# Number of layers as a handle on the ionisation energy of AlCl3 (C2/m)

We look for the number of layers at which AlCl3 (C2/m) has an ionisation energy of 8.157 eV, within 0.007 eV, using r2SCAN+D3(BJ) in VASP 6.6.1. We can run the calculations at 1, 2, 3 and 4 layers, and at no other settings.

Starting at 2 layers, we get 8.193 eV.

The value is above the target. Since one run gives no direction, we try 3 layers next, which gives 8.155 eV.

The result lies within the tolerance, and the search is done after two runs.